Reaching a wanted bulk modulus in LuS (rock salt) by adjusting the share of S replaced by Se

For LuS (rock salt), we look for the share of S replaced by Se that brings the bulk modulus to 106.0 GPa, allowing a deviation of 0.9 GPa, and we do so by running r2SCAN calculations in the unnamed plane-wave code. We should keep in mind that runs are possible only at 0, 25, 50, 75 and 100 %.

At 75 %, the first calculation gives a value of 97.1 GPa. That lies below the target. With only one run we do not yet know which way to move, so we add a run at 100 %, which yields 93.2 GPa. A straight line through the last two runs reaches the target at about 18 %. The nearest available setting is 25 %, which gives 106.1 GPa. The result therefore lies close enough to the target of 106.0 GPa, and we stop after three runs.